# Finding the strain along [0001] under uniaxial stress at which GaN (wurtzite) attains a chosen volume per atom

At what strain along [0001] under uniaxial stress does GaN (wurtzite) reach a volume per atom of 11.48 Å³, within 0.02 Å³? I addressed this with a series of PET-OMAD-S calculations in UPET 0.3.1. Calculations can be carried out only at the following settings: -2, -1, 0, +1 and +2 %.

My first run used 0 % and gave a value of 11.38 Å³. Given that stretching a crystal usually gives it more volume, and that the value so far was too low, the appropriate next setting was +2 %. At this setting I found 11.53 Å³. A straight line through the last two runs reaches the target at about +1.3 %. The nearest available setting is +1 %, which gave 11.45 Å³. No available setting reached the target. The neighbouring settings +1 % and +2 % gave results on either side of 11.48 Å³, but neither fell within the tolerance. The closer of the two was +1 %, with 11.45 Å³, and a linear interpolation between them places the target at about +1.4 %.